The biaxial strain in the (010) plane is sought at which the mean nearest-neighbour distance of NbV (Cmmm) comes to 2.617 Å, to within 0.006 Å. Runs use PBE with GPAW. The answer is limited to the computed settings, which are -2.4, -1.2, 0, +1.2 and +2.4 %.

Starting at 0 %, the run gives 2.680 Å. So far the value is too high. It is known that stretching a crystal usually moves its atoms apart. Accordingly -1.2 % is tried next and yields 2.647 Å. A straight line through the last two runs reaches the target at about -2.3 %. The nearest available setting, -2.4 %, gives 2.615 Å. This value is close enough to 2.617 Å, so no further runs are needed. Total: three runs.